Here we search for the share of Ag replaced by Na that gives AlAg2BS4 (I-4) a lattice parameter a of 8.163 Å, within 0.030 Å, using MACE-MPA-0 in MACE 0.3.16. Only the settings 0, 25, 50, 75 and 100 % are available for runs.

A first run at 0 % gives 7.970 Å.

The first result, taken at an end of the range, was too low. That leaves settings on one side only, so we go on with 50 %, which yields 8.176 Å.

That is close enough to 8.163 Å, so we stop.